Reaching a target volume per atom for NbNiSi2Ge2 (C2) by varying the pressure

Using VASP with PBEsol, we search for the pressure at which the volume per atom of NbNiSi2Ge2 (C2) comes to 13.69 Å³ within 0.08 Å³. We can run calculations at 0, 5, 10 and 20 GPa, and at no other settings.

At 0 GPa, the starting point, the result is 14.57 Å³. It is well established that pressure lowers the volume per atom. With the current value too high, the sensible next choice is 10 GPa, and it yields 13.63 Å³. This meets the tolerance, and the search ends here, having taken two runs in total.